# Finding the biaxial strain in the (111) plane that gives Sc2Ge2O7 (Fd-3m) the wanted mean nearest-neighbour distance

The question here is at which biaxial strain in the (111) plane the mean nearest-neighbour distance of Sc2Ge2O7 (Fd-3m) reaches 1.9470 Å, within 0.0009 Å. We answer it with MACE-MPA-0 calculations in MACE 0.3.16. Runs can only be done at the following settings: -1.6, -0.8, 0, +0.8 and +1.6 %.

The first result, at 0 %, is 1.9558 Å. The value so far is too high. Since stretching a crystal usually moves its atoms apart, the next setting to try is -0.8 %, and it gives 1.9470 Å. With that, the result is inside the tolerance and no further runs are needed.